Target: a volume per atom of 19.911 Å³ ± 0.050 Å³ for ZrTiPd2Sn2 (P-4m2). Setting varied: pressure. Method: PET-MAD-S 1.6 in UPET 0.3.1. Runs are available only at 0, 2, 4 and 6 GPa.

The first run, at 0 GPa, gives 20.534 Å³. Because pressure lowers the volume per atom, a value that is too high calls for a move toward 4 GPa. That run gives 19.902 Å³. This is within the tolerance, and the search ends. By interpolation between runs, a value of exactly 19.911 Å³ corresponds to about 3.94 GPa.